The aim was to find the biaxial strain in the (0001) plane at which the volume per atom of LaCoO3 (R-3c) reached 10.80 Å³, within 0.01 Å³. Each run was a PBEsol calculation in SIESTA 5.4.2. Only -1, -0.5, 0, +0.5 and +1 % were available as settings for the runs.

The first run, at 0 %, gave 10.86 Å³.

The value so far was too high. Since stretching a crystal usually gives it more volume, the next run used -0.5 %, which gave 10.80 Å³.

The result matched the target of 10.80 Å³ within the tolerance, and no further runs were made.